### A target density among crystals of space group R32 that contain oxygen

The task is to pick from 9 crystals of space group R32 that contain oxygen the one whose density is 4.470 g/cm³, to within 0.200 g/cm³. Each candidate in turn is calculated with MACE-MPA-0, using MACE 0.3.16.

As a guide, here is the known mean atomic mass of every candidate.

<table>
<tr><th>candidate</th><th>mean atomic mass (u)</th></tr>
<tr><td>LaAl2BO6</td><td>30</td></tr>
<tr><td>CsBe2BO3F2</td><td>28</td></tr>
<tr><td>Sc2TiAlO6</td><td>26</td></tr>
<tr><td>SrHf3O6</td><td>72</td></tr>
<tr><td>CaHfRu2O6</td><td>52</td></tr>
<tr><td>LiTa2CuO6</td><td>53</td></tr>
<tr><td>SrTi3O6</td><td>33</td></tr>
<tr><td>CaTiRu2O6</td><td>39</td></tr>
<tr><td>CaZrRu2O6</td><td>43</td></tr>
</table>

Among crystals of space group R32 that contain oxygen, those with a higher mean atomic mass mostly have a higher density, according to earlier results. The search follows this. First comes LiTa2CuO6, with a result of 7.820 g/cm³. The value is too high. Next comes LaAl2BO6, whose mean atomic mass is lower, at 30 u. It gives 4.821 g/cm³. That is too high. So we take a crystal with a lower mean atomic mass: CsBe2BO3F2, at 28 u. It gives 3.142 g/cm³. The search stopped after three runs without a match. The guiding rule and the results place the wanted mean atomic mass between 28 u and 30 u. No untried crystal lies in this interval. The closest value, 4.821 g/cm³, belonged to LaAl2BO6.